## Adjustment of thickness of a film with (11-20) faces to meet a band gap specification for MgCdS2 (P3m1)

The task is to locate the thickness of a film with (11-20) faces at which MgCdS2 (P3m1) reaches a band gap of 2.780 eV, with a tolerance of 0.010 eV. Calculations were done with r2SCAN+rVV10 in the unnamed code. Only the following settings can be checked: 6.1, 8.1, 10.2 and 12.2 Å.

At 10.2 Å, the starting point, the result is 2.842 eV. Since the value is too high and the direction is not yet known, a second run was made at 6.1 Å. It gives 3.024 eV. The value moved away from the target. At 12.2 Å, on the other side, it is 2.786 eV. That is within tolerance of the target, so the search stops here.